The question here is at which share of B replaced by Ga the lattice parameter a of AlB2N3 (P3m1) reaches 2.806 Å, within 0.020 Å. Calculations with PBEsol in the unnamed plane-wave code answer it. Since the calculations can only be done at 0, 12.5, 50, 75 and 100 %, the question really comes down to which of these settings gets closest.

At 75 %, the starting point, the result is 3.051 Å.

The value is too high, but a single run cannot show which way the setting should change. A second run at 100 % gives 3.153 Å.

A linear estimate from the last two runs suggests 15 %. I ran the nearest available setting, 12.5 %, and got 2.806 Å.

That is within the tolerance, so the search stops here.